We want to find the biaxial strain in the (111) plane at which Cr3PtN (Pm-3m) has a net spin moment per atom of 0.37 μB, give or take 0.01 μB. The runs use PBE in GPAW. The set of settings that can be run is fixed to 0, +1.2, +2.4 and +3.6 %.

Our first setting is 0 %, which gives 0.28 μB. With the first run at the end of the range already too low, every remaining candidate lies on one side. The workflow picks +2.4 % and obtains 0.37 μB. Since the value is within the tolerance, the workflow stops at this point.